Locating the biaxial strain in the (001) plane at which MnFeCo3Ni3 (P-4m2) reaches a target density

We search for the biaxial strain in the (001) plane at which the density of MnFeCo3Ni3 (P-4m2) reaches 8.76 g/cm³ within 0.01 g/cm³, using MEAM calculations in LAMMPS 22 Jul 2025. The available settings are limited to -3, -2, -1 and 0 %.

The first run, at 0 %, gives 8.53 g/cm³. We know that stretching a crystal usually lowers its density. As the present value is too low, the search continues with −1 % and obtains 8.60 g/cm³.

A linear estimate from the last two runs places the target near −3.3 %. We run the closest available setting, −3 %, and obtain 8.76 g/cm³. This lies within the tolerance of the target, and the search ends here.